Search among 10 crystals that contain beryllium for a cohesive energy of 2.21 eV/atom, within 0.06 eV/atom. Each cohesive energy is calculated separately, with Hartree-Fock in VASP 6.6.1. The crystal structures were relaxed beforehand with a different method, r2SCAN. For each candidate the mean atomic mass is available in advance:

```
candidate	mean atomic mass (u)
BeAl2SiAs4 (I-42m)	49
BeAl2SiP4 (I-42m)	27
Be4Se3O (P-43m)	36
Be2GaCuS4 (I-42m)	35
ZnBeTe2 (R3m)	82
Be2AlCuS4 (I-42m)	30
Be4S3O (P-43m)	19
MgBeC4 (Cmmm)	14
ZnBeSe2 (R3m)	58
BeAl2SiN4 (I-42m)	18
```

Earlier data on crystals that contain beryllium help here. Those with a higher mean atomic mass tend to have a lower cohesive energy. So the mean atomic mass points to the next candidate.

1. The first candidate is BeAl2SiP4. Its cohesive energy comes out at 2.61 eV/atom.
2. Since the result is too high, the next candidate has a higher mean atomic mass. This is Be4Se3O, with 36 u. Its result: 2.99 eV/atom.
3. The result for Be4Se3O moved away from the target. This goes against the rule of thumb. So the mean atomic mass is not all that counts. The search goes on. Since the result is too high, the next candidate has a higher mean atomic mass. This is ZnBeSe2, with 58 u. Its result: 2.26 eV/atom.

The tolerance is met, so this is the crystal we wanted.